Here we search 13 films with (100) faces for an ionisation energy of 4.67 eV, to within 0.20 eV. Each candidate is calculated in turn with PBEsol, using SIESTA 5.4.2.

From previous calculations, the band gap of every candidate is known. The table lists them.

| candidate | crystal structure | film | band gap (eV) |
|---|---|---|---|
| MgZnF4(100) | P-42_1m | 9.5 Å | 4.8 |
| SnO2(100) | rutile | 9.5 Å | 1.5 |
| K2Na3Cl5(100) | I4/mmm | 6.3 Å | 4.3 |
| HfTiO4(100) | – | 12 Å, O at the surface | 3.4 |
| Li3PS4(100) | I-42m | 5.5 Å | 2.7 |
| CsCuO(100) | Cmcm | 5.9 Å | 1.2 |
| LaNbSi2O8(100) | I-4m2 | 6.9 Å | 2.5 |
| HfO2(100) | P4_2/nmc | 10.7 Å | 3.7 |
| NaCuSe(100) | P4/nmm | 8.1 Å | 0.4 |
| KLaHf2O6(100) | I-42m | 8.5 Å | 3.6 |
| ZrHfSe4(100) | I-4m2 | 7.9 Å | 0.3 |
| YTaO4(100) | P2_1 | 15.3 Å | 2.8 |
| MgGeN2(100) | Pna2_1 | 8.2 Å | 1.4 |

Earlier results for films with (100) faces show that those with a larger band gap mostly have a higher ionisation energy, which helps guide the choice.

The first candidate is HfO2(100), with an ionisation energy of 5.66 eV. Above target. Next is YTaO4(100), chosen for its smaller band gap (2.8 eV), and it gives 6.70 eV. Here the rule of thumb fails: YTaO4(100) lands further from the target. Band gap is clearly only part of the picture. The search continues. With the result above the target, the search moved to CsCuO(100), whose band gap is smaller at 1.2 eV, and obtained 1.75 eV. By a straight line through the two latest points, the target corresponds to a band gap of about 2.1 eV. We pick LaNbSi2O8(100), at 2.5 eV, and get 7.16 eV. A linear estimate from the last two results points to a band gap of about 1.9 eV. The closest remaining candidate is SnO2(100) (1.5 eV), which gives 7.87 eV. Against the rule of thumb, SnO2(100) took the result further from the target. Clearly band gap is not the whole story, and we continue. Since the value is too high, a crystal with a smaller band gap comes next. That is MgGeN2(100), at 1.4 eV, and it yields 4.71 eV. That matches 4.67 eV closely enough, so this crystal is the one.